### Finding the right biaxial strain in the (001) plane for the minimum direct gap of W3MoO12 (P4)

In this part we want to find the biaxial strain in the (001) plane at which the minimum direct gap of W3MoO12 (P4) reaches 0.917 eV, within 0.030 eV. To answer this we ran calculations with PBE in VASP 6.6.1. The calculations could be done at -3, -2, -1 and 0 % only.

At 0 %, the result is 0.445 eV.

The value from the first run, at the extreme setting, was too low. With only one direction left to go, we moved on to −1 %. This run gave 0.727 eV.

From a straight line through the last two runs we expect the target at about −1.7 %. The nearest setting is −2 %, giving 0.897 eV.

We stopped here, since this result is within the tolerance. In total the search took three runs.